### Search over pressure for the target density of KMgF3 (cubic perovskite)

Target: a density of 3.28 g/cm³ for KMgF3 (cubic perovskite), tolerance 0.02 g/cm³. Variable: pressure. Calculations: PBEsol in the unnamed code. Runs are available only at the following settings: -2, -1, 0, 0.3, 0.7, 1.5, 3, 5 and 10 GPa.

The first run, at 0 GPa, gives 3.14 g/cm³.

Value so far: too low. Known behaviour: pressure raises the density. Next setting: 3 GPa, result 3.27 g/cm³.

This satisfies the tolerance, so no further runs are needed. Total: two runs.